## Finding the biaxial strain in its plane that gives ZnCl2 (single layer) a target minimum direct gap

I searched for the biaxial strain in its plane that gives ZnCl2 (single layer) a minimum direct gap of 4.510 eV, accepting a deviation of 0.009 eV. All runs used PBE with Quantum ESPRESSO 7.5. No settings other than -2, -1, 0, +1 and +2 % can be used for the runs.

At 0 %, the calculation gives 4.481 eV. Too low, but with only one run the direction is unknown. A run at -2 % gave 4.568 eV. Linearly, the target would be reached at about -0.7 %. The nearest setting available is -1 %, and it yields 4.528 eV. Neither -1 % nor 0 % gives a result within the tolerance, although the target of 4.510 eV lies between their results and the two are neighbouring settings. The search therefore ends with no match. The better of the two is -1 %, at 4.528 eV, and a straight line between the results would meet the target near -0.6 %.

Below is a summary of every run mentioned above, listed in the order in which it was made.

| strain (%) | minimum direct gap (eV) |
|---|---|
| 0 | 4.481 |
| -2 | 4.568 |
| -1 | 4.528 |